Which of 10 crystals of space group P-43m has a shear modulus of 19.0 GPa, within 2.0 GPa? The shear modulus was calculated with PET-OMAD-S in UPET 0.3.1, one candidate at a time. Previous calculations already provide the volume per atom for all candidates. They are collected in the table.

```
candidate    volume per atom (Å³)
Li4Mg4BiAs3                20.884
Cd4SeS3                    25.545
Li4Al4Si3Ge                17.213
Si3SnC4                    11.571
In4AsP3                    26.088
Mg4Ag3PdSb4                22.002
Cu3AsSe4                   20.969
Cu4I3Cl                    24.322
B4Sb3P                     15.999
Ga4AsN3                    13.840
```

Among crystals of space group P-43m, a larger volume per atom has mostly gone with a lower shear modulus in earlier results, and the search uses this.

First in line is Cd4SeS3. Its shear modulus is 15.5 GPa.

Since the value is too low, the next candidate should have a smaller volume per atom. That is Cu4I3Cl, at 24.322 Å³, and it yields 16.2 GPa.

The last two results, joined by a straight line, suggest a volume per atom of about 19.430 Å³. The nearest candidate still available is Li4Mg4BiAs3 at 20.884 Å³. It gives 29.5 GPa.

A straight line through the last two results puts the target at a volume per atom of about 23.598 Å³. Of the crystals left, Mg4Ag3PdSb4 comes nearest (22.002 Å³), and it gives 20.7 GPa.

That matches the target of 19.0 GPa, and the search ends with this crystal.